## Finding the strain along [100] under uniaxial stress that gives In2AsP (Cm) a chosen volume per atom

The goal is to find the strain along [100] under uniaxial stress that gives In2AsP (Cm) a volume per atom of 27.35 Å³, within 0.02 Å³. Calculations with GFN1-xTB in tblite are used for this. The calculations can only be done at -2, -1, 0, +1 and +2 %.

The search begins at +2 %. Here the result is 27.42 Å³.

So far the result is too high. Since stretching a crystal usually gives it more volume, the next setting should be 0 %. The run with 0 % gives 27.25 Å³.

A linear estimate from the last two runs puts the target near +1.2 %. The closest setting I can use is +1 %. The result there is 27.34 Å³.

This is within the tolerance. The search is complete.

The table below lists all runs described above, in the order they were made.

| strain (%) | volume per atom (Å³) |
|---|---|
| 2 | 27.42 |
| 0 | 27.25 |
| 1 | 27.34 |